There are 11 crystals that contain indium to choose from. We want one whose maximum zone-centre phonon frequency without LO shift is 542.45 cm⁻¹, within 20.00 cm⁻¹, and we calculate one candidate at a time with PET-MAD-S 1.6 in UPET.

We start from what is known. The following table lists the mean atomic mass of each candidate.

```
candidate,structure,mean atomic mass (u)
In8AsN7,Cm,68
Sr2LiInSb2,Pmn2_1,90
Al3GaIn2N6,P3m1,39
InAuSn3,Cc,134
Y2Zn8InAg,Pmmm,77
MgIn2As2,R-3m,81
GaInBi2,P3m1,151
In2Au2C3,R3m,94
KInF4,I-4m2,38
InCuAu2Sn4,Pmn2_1,131
YScInN3,I4mm,48
```

For crystals that contain indium, earlier results suggest a pattern. Where the mean atomic mass is higher, the maximum zone-centre phonon frequency without LO shift is mostly lower. We let this guide the search.

The search opens with MgIn2As2, whose maximum zone-centre phonon frequency without LO shift turns out to be 225.59 cm⁻¹. Too low. To bring the value up, we move to a lower mean atomic mass. The next candidate is KInF4 with 38 u, and it gives 536.54 cm⁻¹. That value is near enough to the target, and we stop here with this crystal.